**Selecting by density of states near the Fermi level from a set of crystals that contain ruthenium**

Calculations with r2SCAN in GPAW, one candidate at a time, are used to find which of 10 crystals that contain ruthenium has a density of states near the Fermi level of 0.690 states/eV per atom, within 0.040 states/eV per atom.

We start from known values. The mean nearest-neighbour distance of each candidate has been calculated before, and the table shows the results.

```
candidate,structure,mean nearest-neighbour distance (Å)
AlRu,R-3m,2.572
ScRuGe2,Heusler,2.738
PtRu7,P-6m2,2.632
IrRu3,P-3m1,2.642
RuB2,Pmmn,1.931
NiRu2,CdI2 type,2.603
RuW,P4/mmm,2.744
PtRu,WC type,2.714
ZrPtRuSi2,I-4m2,2.484
PtRu2W,Amm2,2.630
```

For crystals that contain ruthenium, earlier results suggest that the density of states near the Fermi level tends to be higher when the mean nearest-neighbour distance is larger. We let this guide the search. Our first choice is IrRu3, which gives 0.807 states/eV per atom. Too high. We therefore choose AlRu, whose mean nearest-neighbour distance is smaller (2.572 Å), and find 0.659 states/eV per atom. That matches the target of 0.690 states/eV per atom, and the search is complete.